Which of 13 crystals of space group P-4m2 had a transverse speed of sound of 1.786 km/s, within 0.050 km/s? We calculated one candidate after another with PET-OMAD-S in UPET 0.3.1. Earlier calculations had given the mean nearest-neighbour distance for every candidate, as listed below.

| candidate | mean nearest-neighbour distance (Å) |
|---|---|
| Zn2TeS | 2.427 |
| ZnCd2HgSe4 | 2.570 |
| GaInAs2 | 2.514 |
| In3CuSb2Se2 | 2.629 |
| AlBN2 | 1.693 |
| CdHgS2 | 2.528 |
| Y3GaN4 | 2.160 |
| AlIn3Sb4 | 2.765 |
| Na2LiInP2 | 2.708 |
| Be4Te3Se | 2.366 |
| Mg2TeSe | 2.642 |
| AlGa2InAs4 | 2.483 |
| ScInN2 | 2.109 |

Among crystals of space group P-4m2, earlier results had shown that the transverse speed of sound was mostly lower where the mean nearest-neighbour distance was larger. We used this to pick candidates.

For the first candidate, AlGa2InAs4, the transverse speed of sound came out as 2.515 km/s.

This was too high, so the next candidate had a larger mean nearest-neighbour distance: Mg2TeSe, at 2.642 Å. It gave 1.746 km/s.

That matched the target of 1.786 km/s, so the search stopped after two runs.